Task: find the pressure at which LiAlO2 (R-3m) has a basal-plane lattice thermal conductivity at 300 K of 37.83 W/(m K) ± 0.60 W/(m K), using PBEsol in ABINIT 10.8.3. You can run the calculation at 0, 1.5, 3 and 4.5 GPa, but at no other setting.

The run at 0 GPa comes first and returns 31.03 W/(m K).
With the starting setting at one end of the range giving too low a value, all remaining candidates lie on one side. Running 3 GPa gives 36.65 W/(m K).
The change helped but was not enough. At 4.5 GPa, further along, the result is 39.65 W/(m K).
Neither 3 GPa nor 4.5 GPa, two neighbouring settings, gives a result within the tolerance, although 37.83 W/(m K) lies between their results. 3 GPa comes closest with 36.65 W/(m K). The interpolated setting is about 3.6 GPa.